A worked search: density of states near the Fermi level across crystals that contain gold

Here we search among crystals. There are 12 crystals that contain gold to choose from. We want a density of states near the Fermi level of 1.11 states/eV per atom (within 0.04 states/eV per atom). Each calculation uses CP2K 2026.2 with PBEsol and covers one candidate. A note on structures. These were relaxed with PBE before the calculations here. Below is the known mean atomic mass of each candidate.

<table>
<tr><th>candidate</th><th>mean atomic mass (u)</th></tr>
<tr><td>Zn2AgAuPd2 (P-6m2)</td><td>108.1</td></tr>
<tr><td>AuPt3 (Cu3Au type)</td><td>195.6</td></tr>
<tr><td>CdNi2Au2Ge (P-6m2)</td><td>116.1</td></tr>
<tr><td>CuAu4 (C2/m)</td><td>170.3</td></tr>
<tr><td>Au7W (Im-3m)</td><td>195.3</td></tr>
<tr><td>Na2Zn2AgAu (P-6m2)</td><td>80.3</td></tr>
<tr><td>CdAu2Pt2Ge (P-6m2)</td><td>161.5</td></tr>
<tr><td>Li3AuBr4 (I4/mmm)</td><td>67.2</td></tr>
<tr><td>Au7Mo (Im-3m)</td><td>184.3</td></tr>
<tr><td>InAu2 (P6_3/mmc)</td><td>169.6</td></tr>
<tr><td>Al4AuPd (R-3m)</td><td>68.6</td></tr>
<tr><td>CuAuSb2 (P-3m1)</td><td>126.0</td></tr>
</table>

In earlier results for crystals that contain gold, mean atomic mass and density of states near the Fermi level mostly rise together. So we pick candidates by their mean atomic mass. Our first calculation is for Zn2AgAuPd2. It gives 0.28 states/eV per atom. With the result below the target, the search moved to AuPt3, whose mean atomic mass is higher at 195.6 u, and obtained 1.11 states/eV per atom. This crystal is the one we were looking for.